The target is a minimum direct gap of 1.970 eV for CsPbBr2Cl (P4/mmm), within 0.009 eV. We calculate with HSE06 in PySCF 2.15.1 to locate the biaxial strain in the (110) plane that gives it. A relaxation with LDA precedes these calculations and fixes the structures. Runs are available at -1, 0, +1 and +2 % and at no other setting.

At 0 %, the first calculation yields 1.917 eV. The first value falls below the target, and a single run leaves the direction open. A run at -1 % gives 1.796 eV.

The wrong direction, then. A run on the other side, at +2 %, returns 1.972 eV. This is within the tolerance, so the search ends. Between the runs, the value would reach exactly 1.970 eV at about +1.93 %.

The table below lists every run described above, in the order we carry them out.

\begin{tabular}{lr}
\hline
strain (\%) & minimum direct gap (eV) \\
\hline
0 & 1.917 \\
-1 & 1.796 \\
2 & 1.972 \\
\hline
\end{tabular}